**Selecting from crystals of space group P2/m that contain silicon by maximum zone-centre phonon frequency without LO shift**

The task: find which of 16 crystals of space group P2/m that contain silicon reaches a maximum zone-centre phonon frequency without LO shift of 422.1 cm⁻¹, within 5.0 cm⁻¹, calculating one candidate at a time with PET-OMAD-S in UPET.

Known values of mean nearest-neighbour distance from earlier calculations:

```
candidate  mean nearest-neighbour distance (Å)
NbW3Si8                                 2.6126
TaW3Si8                                 2.6111
BaCaSi4                                 2.6154
Nb3MoSi8                                2.6401
Hf4Si3Ge                                2.6980
Si5Pb                                   2.4019
Pt8Si3Ge                                2.4555
W3MoSi8                                 2.5912
Zn3Pt4Si3                               2.4399
Ti4Si3Ge                                2.6066
VW3Si8                                  2.5582
Si3Ge                                   2.3600
Zr4Si3Ge                                2.7288
BaNaSi4                                 2.6256
Si5Sn                                   2.3898
Ti2SiGe                                 2.6031
```

In earlier results for crystals of space group P2/m that contain silicon, mean nearest-neighbour distance and maximum zone-centre phonon frequency without LO shift mostly move in opposite directions, a larger mean nearest-neighbour distance coming with lower values of maximum zone-centre phonon frequency without LO shift. The next candidate is chosen accordingly.

For Si5Pb, the first candidate, the maximum zone-centre phonon frequency without LO shift is 479.4 cm⁻¹. This is above the target. A candidate with a larger mean nearest-neighbour distance should help, and VW3Si8 has one, at 2.5582 Å. Its result is 423.1 cm⁻¹. This is the crystal that was looked for, and the search ends.